Using VASP 6.6.1 with PBE, candidates among 14 oxygen vacancies are calculated one by one until one has a defect formation energy of 6.42 eV, within 0.20 eV.

From previous calculations, the maximum shift of a host atom of each candidate is listed below.

```
candidate	crystal structure	defect	max. shift of a host atom (Å)
LiTi2BiO6	Pmm2	O vacancy (next to 2 Ti), cell of 29 atoms	0.40
BaSrHf2O6	P4/mmm	O vacancy (site 2 of 2), cell of 29 atoms	0.18
Ta2O5	C2/m	O vacancy (site 3 of 3), cell of 27 atoms	0.25
CaH2O2	–	O vacancy, sheet, cell of 34 atoms	1.05
Ti3NbO8	Pmm2	O vacancy (site 2 of 6), cell of 23 atoms	0.25
LiCuO	Cmme	O vacancy, cell of 23 atoms	0.24
Mg7ZnO8	C2/m	O vacancy (site 1 of 4), cell of 31 atoms	0.02
RbClO3	R3m	O vacancy, cell of 34 atoms	0.23
Zr3HfO8	Pmm2	O vacancy (site 1 of 6), cell of 23 atoms	0.13
Mg5ZnO6	P-6m2	O vacancy (site 1 of 4), cell of 35 atoms	0.06
KTaO3	P4/mmm	O vacancy (site 1 of 2), −1% biaxial strain in the (001) plane, cell of 29 atoms	0.09
Ga2O3	C2/m	O vacancy (site 1 of 3), cell of 29 atoms	0.25
TaNbO5	Pmm2	O vacancy (site 2 of 7), cell of 27 atoms	0.36
Mg2ZnCdO4	Cm	O vacancy (site 8 of 8), cell of 31 atoms	0.34
```

Choice of candidate uses a trend from earlier results: among oxygen vacancies, those with a larger maximum shift of a host atom mostly have a lower defect formation energy.

The first calculation, for the O vacancy in Zr3HfO8, gives 5.78 eV.

The result lies below the target. The next candidate therefore has a smaller maximum shift of a host atom: the O vacancy in Mg5ZnO6, at 0.06 Å, which gives 6.33 eV.

Close enough to 6.42 eV, so this crystal is the answer. Stopped after two runs.